## A chosen estimated Vickers hardness sought among crystals of two elements

Target: an estimated Vickers hardness of 5.99 GPa within 0.50 GPa, among 14 crystals of two elements. Each candidate is calculated in turn with PBEsol in the unnamed plane-wave code. From previous calculations, the candidates have the following bulk moduli:

\begin{tabular}{lrr}
\hline
candidate & structure & bulk modulus (GPa) \\
\hline
Si3Sn & C2/m & 76.43 \\
GeC7 & P-43m & 334.99 \\
Si3N4 & P6\_3/m & 242.23 \\
GaP & zinc blende & 84.90 \\
SiGe & Imm2 & 81.21 \\
SiSn & Pmm2 & 59.97 \\
Sn3N4 & I-43d & 76.65 \\
Si7Ge & P-43m & 90.65 \\
SiSn & P2\_1 & 37.46 \\
AlAs & Pa-3 & 71.59 \\
Si4Ge & C2/m & 88.75 \\
Si3Ge & P-4m2 & 87.62 \\
Si3Sn5 & P-43m & 55.05 \\
GeSn & wurtzite & 53.06 \\
\hline
\end{tabular}

Previous results for crystals of two elements mostly pair a higher bulk modulus with a higher estimated Vickers hardness, and candidates are chosen accordingly. First candidate: Si3Sn, 7.18 GPa. The value is above the target, so the next candidate has a lower bulk modulus. This is AlAs (71.59 GPa), which gives 6.40 GPa. Done after two runs: AlAs reaches 6.40 GPa.